Using MACE-MPA-0 in MACE, I searched for the strain along [001] under uniaxial stress at which the calculated volume per atom of Ga2SbAs (P-4m2) equals 27.041 Å³ to within 0.020 Å³. Calculations can be carried out only at the following settings: 0, +1.5, +3 and +4.5 %.

The first run, at 0 %, gave 26.705 Å³. The value obtained so far was too low. Since stretching a crystal usually gives it more volume, I chose +3 % as the next setting, which gave 26.937 Å³. A linear estimate from the last two runs places the target near +4.3 %. I therefore ran at +4.5 %, the closest setting available, and obtained 27.044 Å³. This is close enough to 27.041 Å³ to fall within the tolerance, so no further runs were needed.

The runs discussed so far are summarised below, in the order in which I made them.

| strain (%) | volume per atom (Å³) |
|---|---|
| 0 | 26.705 |
| 3 | 26.937 |
| 4.5 | 27.044 |